## Screening films with (100) faces that contain sulfur for a chosen ionisation energy

Among 13 films with (100) faces that contain sulfur, we seek one whose ionisation energy is 6.603 eV, to within 0.070 eV. Each candidate is calculated in turn with HSE06@PBE, using GPAW 26.7.0. All structures entered the calculations in the form obtained from an earlier relaxation with r2SCAN. The table below lists the band gap of the candidates, as obtained in earlier calculations.

```
candidate	crystal structure	film	band gap (eV)
SrAgSF(100)	P4/nmm	4.0 Å	2.271
Cd3SeS2(100)	Imm2	8.4 Å	2.420
Zn3TeSeS(100)	Imm2	6.1 Å	2.397
CaSO4(100)	Cmcm	10.5 Å	7.469
Cd2SeS(100)	Pmn2_1	4.2 Å	2.842
Pb4Te3S(100)	C2/m	21.8 Å	1.158
Cd5SeS4(100)	Imm2	4.2 Å	2.925
ZrSO(100)	P4/nmm	9.0 Å	2.682
CdHgS2(100)	Pmn2_1	12.7 Å	1.915
CsCSN(100)	Pnma	8.2 Å	5.037
Zn2CdS3(100)	Cmc2_1	17.8 Å	3.108
InAgS2(100)	Pna2_1	10.5 Å	1.865
Zn4TeSe2S(100)	I-42m	8.5 Å	1.204
```

For films with (100) faces that contain sulfur, earlier results indicate that the ionisation energy is mostly higher where the band gap is larger. The choice of candidate is guided accordingly.

The search starts at CdHgS2(100), whose calculated ionisation energy is 6.340 eV.

The value lies below the target, which points to a crystal with a larger band gap. For Cd3SeS2(100), with 2.420 eV, the result is 6.512 eV.

The last two results suggest, on a straight line, a band gap of about 2.687 eV. We therefore calculate ZrSO(100), whose band gap of 2.682 eV is the closest remaining, and obtain 6.476 eV.

For ZrSO(100), the value moved away from the target rather than toward it. The band gap is therefore not the only factor, and the search goes on. Since the value is too low, the next candidate should have a larger band gap. We choose Cd2SeS(100) (2.842 eV), which gives 6.470 eV.

The result for Cd2SeS(100) does not follow the expected tendency, moving away from the target. We conclude that the band gap is not all that counts and carry on. Since the value is too low, the next candidate should have a larger band gap. We choose Zn2CdS3(100) (3.108 eV), which gives 6.951 eV.

Since the value is too high, the next candidate should have a smaller band gap. We choose Cd5SeS4(100) (2.925 eV), which gives 6.569 eV.

This meets the requirement, and the search is complete after six runs.